This search covers 14 crystals that contain yttrium. The target is a density of 6.263 g/cm³, with a tolerance of 0.200 g/cm³, and I calculate the candidates singly with LDA in VASP. The following table lists the known mean atomic mass for each candidate.

| candidate | structure | mean atomic mass (u) |
|---|---|---|
| YScO3 | P6_3/mmc | 36.4 |
| YSe | rock salt | 83.9 |
| YAlCu | P-62m | 59.8 |
| Y3Mg | P-6m2 | 72.8 |
| YN | rock salt | 51.5 |
| LiY | P4/mmm | 47.9 |
| YZn | rock salt | 77.1 |
| Y2C | R-3m | 63.3 |
| YMg3 | Fm-3m | 40.5 |
| YNi4Si | Cmmm | 58.6 |
| Li3YBi2 | P-3m1 | 87.9 |
| YVO4 | I4_1/amd | 34.0 |
| YB6 | Pm-3m | 22.0 |
| LuY | P4/mmm | 131.9 |

For crystals that contain yttrium, the density is mostly higher where the mean atomic mass is higher, according to earlier results. This guided my choice.

First I calculated YVO4, and the density is 4.411 g/cm³.

The value is too low. So the next pick is Y2C, whose mean atomic mass is higher, at 63.3 u. It gives 4.860 g/cm³.

The value is below the target. I therefore chose YSe, with its higher mean atomic mass of 83.9 u, and got 6.195 g/cm³.

That result, 6.195 g/cm³ for YSe, is close enough to 6.263 g/cm³, and the search ends here after three runs.